Among 8 crystals with the cubic Laves structure, I looked for one with a density of 4.55 g/cm³ to within 0.10 g/cm³, running LAK in VASP 6.6.1 on one candidate after the other.

For each candidate the mean atomic mass is already available, as listed here.

```
candidate  mean atomic mass (u)
CaRh2                        82
CaAl2                        31
ZrMo2                        94
YAl2                         48
KSb2                         94
KAs2                         63
TiMo2                        80
LaAl2                        64
```

Earlier results for crystals with the cubic Laves structure show that those with a higher mean atomic mass mostly have a higher density. That guides the choice of the next candidate. The first candidate is YAl2, with a density of 3.87 g/cm³. Since the value falls short, a candidate with a higher mean atomic mass comes next. That is LaAl2 (64 u), which gives 4.65 g/cm³. The value is acceptably close to 4.55 g/cm³, which makes this crystal the answer.